Finding the biaxial strain in the plane normal to [001] that gives Al (fcc) a chosen pressure

The question here is at which biaxial strain in the plane normal to [001] the pressure of Al (fcc) reaches −0.8 GPa, to within 0.2 GPa. We answer it with r2SCAN calculations in the unnamed plane-wave code. Any answer must be taken from the settings that can actually be run, which are -1.92, -0.77, -0.47, -0.27, +0.32, +0.94 and +2.92 %.

The first run, at −0.27 %, gives 0.2 GPa.

So far the result is too high, and we know that stretching a crystal lowers the pressure in it. That points to +0.94 % as the next setting. It gives −0.8 GPa. The result lies within the tolerance, which ends the search after two runs.